### Going through crystals of space group I4/mmm for one with the wanted formation energy

We want a crystal with a formation energy of -1.66 eV/atom, within 0.07 eV/atom, from a list of 11 crystals of space group I4/mmm. Method: PBE, program: CP2K, one candidate per run.

For a start, here is the mean nearest-neighbour distance of each candidate from earlier calculations.

```json
[
  {"candidate": "Hf2TiCN2", "mean nearest-neighbour distance (Å)": 2.201},
  {"candidate": "Co4NiSi10", "mean nearest-neighbour distance (Å)": 2.313},
  {"candidate": "Li3In", "mean nearest-neighbour distance (Å)": 2.970},
  {"candidate": "HfH2", "mean nearest-neighbour distance (Å)": 2.032},
  {"candidate": "Sc4InN5", "mean nearest-neighbour distance (Å)": 2.238},
  {"candidate": "Bi4As", "mean nearest-neighbour distance (Å)": 3.228},
  {"candidate": "Bi4P", "mean nearest-neighbour distance (Å)": 3.226},
  {"candidate": "LuNi2Ge2", "mean nearest-neighbour distance (Å)": 2.507},
  {"candidate": "CoNi2Si6", "mean nearest-neighbour distance (Å)": 2.325},
  {"candidate": "SrNi2Ge2", "mean nearest-neighbour distance (Å)": 2.579},
  {"candidate": "MoGe2", "mean nearest-neighbour distance (Å)": 2.709}
]
```

For crystals of space group I4/mmm, past results show mean nearest-neighbour distance and formation energy mostly rising together: a larger mean nearest-neighbour distance, a higher formation energy. That steers the search.

The first run is Sc4InN5, giving -1.50 eV/atom.

Since the value exceeds the target, the next candidate is Hf2TiCN2, whose mean nearest-neighbour distance is smaller at 2.201 Å. Its result is -1.64 eV/atom.

This one fits -1.66 eV/atom within the tolerance, so the search ends here after two runs.